Which shear strain between [010] and [001] gives the wanted band gap for NaLaTi2O6 (Amm2)

Target: a band gap of 2.13 eV for NaLaTi2O6 (Amm2), within 0.01 eV. The setting to vary is the shear strain between [010] and [001]. All runs use AM05 in VASP 6.6.1. Relaxation of the structures was done first, with PBE. Settings are fixed in advance. They are 0, +1.8, +3.6 and +5.4 %, and runs are possible at these only.

A first calculation at 0 % gives 2.08 eV. Run one sat at the edge of the available settings. It came out too low. The remaining candidates all lie on one side. Next is +1.8 %. Its value is 2.09 eV.

The value moved toward the target but stopped short. So the next run goes further, to +3.6 %. The result is 2.13 eV. That is close enough to 2.13 eV. No further runs are needed.